Candidates are calculated one after another until one has a net spin moment per atom of 1.841 μB, within 0.060 μB. The pool holds 14 films that contain iron. The method is LDA in CP2K. These calculations start from structures relaxed with PBEsol.

The density of states near the Fermi level of every candidate is known from earlier calculations. It is listed below.

| candidate | crystal structure | film | DOS within 0.2 eV of the Fermi level (states/eV per atom) |
|---|---|---|---|
| Fe5Ge3Sn2(10-10) | – | 7 Å, Sn at the surface | 0.829 |
| MnFeGe2(100) | P2_1 | 4.6 Å | 0.718 |
| AlFe3(111) | Cu3Au type | 4.2 Å | 1.106 |
| FeNi3B2(110) | Fmm2 | 5.4 Å | 0.878 |
| Fe5Si2Ge3(10-10) | – | 7 Å, Si at the surface | 0.726 |
| AlFe2Co(110) | – | 8 Å, Al at the surface | 0.946 |
| FeNiB(010) | Ima2 | 5.0 Å | 0.864 |
| FeNi3(111) | Cu3Au type | 4.0 Å | 1.220 |
| FeCo2(001) | I4/mmm | 5.3 Å | 1.280 |
| Fe2B(101) | I4/mcm | 8.0 Å | 0.785 |
| Mn2Fe3(100) | C2/m | 5.7 Å | 1.446 |
| FeSn(10-10) | P6/mmm | 7.5 Å | 0.921 |
| GaFe3(110) | Fm-3m | 4.0 Å | 1.019 |
| MnFe(110) | CsCl type | 3.9 Å | 1.717 |

Earlier results for films that contain iron show a trend. Those with a higher density of states near the Fermi level mostly have a larger net spin moment per atom. This guides the choice of candidate. Candidate one is AlFe2Co(110). The calculated value is 1.597 μB. A result that is too low calls for a higher density of states near the Fermi level. The candidate AlFe3(111) has 1.106 states/eV per atom. It yields 1.832 μB. With this result the search is complete after two runs. This crystal is the answer.